At which pressure does the linear thermal expansion coefficient at 300 K of ZrCo2Si2 (I4/mmm) come to 5.87 ×10⁻⁶/K, within 0.10 ×10⁻⁶/K? The question was answered with PBEsol calculations carried out in VASP. Runs are available at 0, 5, 10, 15 and 20 GPa and at no other settings, which means the setting in question can only be one of these.

The first run, at 0 GPa, gives 7.39 ×10⁻⁶/K. The first run sat at one end of the available settings, and its value came out too high. That left settings on one side only, so the search moved to 5 GPa, which gave 6.52 ×10⁻⁶/K. A linear estimate from the last two results places the target near 8.7 GPa. The closest setting available is 10 GPa, where the value is 5.85 ×10⁻⁶/K. Since the value is within the tolerance, the search ends at this run, having used three runs in total.